### Finding the pressure at which Au2S (Pn-3m) reaches a target minimum direct gap

At which pressure the minimum direct gap of Au2S (Pn-3m) comes to 2.88 eV, within 0.01 eV, is settled here by calculations with HSE06+D3(BJ) in VASP 6.6.1. Before these calculations, all structures were relaxed with r2SCAN. Within this work, runs are possible at 0, 1, 2 and 4 GPa and at no other settings.

At 0 GPa, the first run yields 2.94 eV. A value that is too high at an end of the range leaves just one direction to go. So the search moves to 2 GPa. This run gives 2.82 eV.

According to a linear estimate from the last two runs, the target lies near 1.0 GPa. The closest available setting, 1 GPa, gives 2.88 eV. The tolerance is satisfied at this point, which concludes the search.